**Adjusting the pressure to reach a set density in SrZrFe4 (F-43m)**

The aim was to find the pressure for which SrZrFe4 (F-43m) has a density of 7.6 g/cm³, to a tolerance of 0.1 g/cm³. Calculations were carried out with MACE-MPA-0 in MACE. Runs are available at 0, 4, 8, 12 and 16 GPa and at no other settings.

The first calculation, at 4 GPa, gave 7.1 g/cm³. It is known that pressure raises the density. With the current value too low, the search moved to 8 GPa, where the result was 7.3 g/cm³. As the shift was in the right sense but too small, the search continued to 12 GPa, where the value was 7.6 g/cm³. With this value inside the tolerance, the search was concluded.